Aim: find the biaxial strain in the (001) plane at which In3As2P (Imm2) has a volume per atom of 27.629 Å³, within 0.040 Å³. Calculations with PBEsol in VASP 6.6.1. Runs can be set up at -1.6, -0.8, 0, +0.8 and +1.6 %. Intermediate settings are not possible.

Initial setting -1.6 %. Result: 26.870 Å³. So far the value is too low. The next run uses -0.8 %, chosen because stretching a crystal usually gives it more volume. It gives 27.073 Å³. From a linear estimate through the last two points, the target lies at about +1.39 %. The nearest setting available is +1.6 %, which gives 27.624 Å³. That meets the target 27.629 Å³ within tolerance. Search stopped after three runs.